The question here is which pressure gives TaNbN2 (P3m1) a mean nearest-neighbour distance of 1.961 Å, to within 0.002 Å. Calculations with PBEsol, run in VASP, are used to answer it. We can perform runs at 0, 5, 10 and 20 GPa, but at no other settings.

The first run, at 10 GPa, gives 1.951 Å. The present result is too low, and pressure usually brings the atoms closer together. This points to 0 GPa as the next setting. There the value comes out at 1.970 Å. From the last two results a linear estimate of 4.7 GPa follows. The nearest available setting to this is 5 GPa, which gives 1.960 Å. With this the target of 1.961 Å is met within the tolerance, and the search is complete.